The search covers 10 crystals that contain tin, looking for a density of 7.807 g/cm³ with a tolerance of 0.200 g/cm³. Each candidate is calculated separately with PET-OMat-S in UPET.

The mean atomic mass of each candidate is already known and listed below.

| candidate | mean atomic mass (u) |
|---|---|
| NiAgSn8 (C222) | 112 |
| Hg2Sn2TeS3 (Pmmm) | 108 |
| ZrSnSe2S2 (Cmm2) | 72 |
| Si5Ge6Sn (P3m1) | 58 |
| SiGe2Sn3N8 (Pm) | 46 |
| InAgAu2Sn4 (P2/m) | 136 |
| LaRhSn3 (I4mm) | 120 |
| SnPbO3 (Amm2) | 75 |
| GeSnSb2 (I-42d) | 109 |
| Ba2TiSnO6 (P4mm) | 54 |

For crystals that contain tin, earlier results link a higher mean atomic mass with a higher density in most cases, which indicates where to look next.

Calculation starts with Si5Ge6Sn, whose density comes out at 4.157 g/cm³.

Since the result falls short of the target, the next choice is InAgAu2Sn4, whose mean atomic mass of 136 u is higher. It yields 8.765 g/cm³.

Joining the last two points by a straight line gives about 120 u as the mean atomic mass for the target. Among those left, LaRhSn3 at 120 u is nearest, with a result of 7.754 g/cm³.

This is the crystal sought, and the search ends.